### Tuning the band gap of AlGa2Sb3 (Imm2) by strain along [100] under uniaxial stress

The question is which strain along [100] under uniaxial stress brings the band gap of AlGa2Sb3 (Imm2) to 0.873 eV, within 0.010 eV. Each run uses HSE06 in VASP. Structures were relaxed beforehand with PBE. The search is limited to runs at 0, +1, +2 and +3 %.

At 0 %, the result is 0.955 eV. The first run used the extreme setting and gave a value that is too high, so only settings on one side remain. The next is +1 %, which gives 0.873 eV. That meets the target of 0.873 eV within tolerance. The search stops here, after two runs.